### Biaxial strain in the (001) plane required for a target band gap in HfSi4GeN8 (I-4)

At which biaxial strain in the (001) plane does the band gap of HfSi4GeN8 (I-4) reach 2.489 eV, within 0.003 eV? Calculations with PBE in SIESTA answer this. The available settings are limited to -4.5, -3, -1.5 and 0 %.

The search starts at 0 %, which gives 2.350 eV. An end-of-range setting was used first. Its value was too low, and only one direction was left open. The next run, at -1.5 %, gave 2.443 eV. Continuing in the same direction, the next run at -4.5 % gives 2.494 eV. The results at -4.5 % and -1.5 % bracket the target. At -3 %, between them, the value is 2.487 eV. This meets the target of 2.489 eV within the tolerance, and the search stops after four runs.